Locating the biaxial strain in the (010) plane at which Ta2O5 (C2/m) reaches a target volume per atom

Using SevenNet-l3i5 in SevenNet, we look for the biaxial strain in the (010) plane at which the volume per atom of Ta2O5 (C2/m) equals 18.547 Å³ to within 0.030 Å³. For this question the available settings are -2.25, -1.5, -0.75 and 0 %. Intermediate values cannot be run.

We start at -0.75 % and obtain 18.449 Å³.

The result so far is too low, and stretching a crystal usually gives it more volume. On that basis the search continues with 0 %, which returns 18.607 Å³. No setting reaches the target of 18.547 Å³ within the tolerance. The neighbouring settings -0.75 % and 0 % give results on either side of it, but neither is close enough. The closest is 0 %, with 18.607 Å³. A straight line between the two results reaches the target at about -0.28 %.